### The minimum direct gap of KTaO3 (cubic perovskite) as a function of strain along [001] under uniaxial stress

For KTaO3 (cubic perovskite), we seek the strain along [001] under uniaxial stress at which the minimum direct gap comes to 2.687 eV within 0.004 eV, using PBEsol calculations in VASP. Calculations are available only at -4.5, -3, -1.5 and 0 %, so the answer must be chosen from these settings.

Starting at 0 % gives 2.706 eV.

The opening run, at the outermost setting, returned a value that is too high. The remaining candidates all lie on one side of it, so -3 % follows, with a result of 2.659 eV.

From a linear estimate based on the last two runs, the target should lie near -1.2 %. The run at -1.5 %, the nearest available setting, gives 2.687 eV.

The search thus ends at -1.5 %, with 2.687 eV after three runs.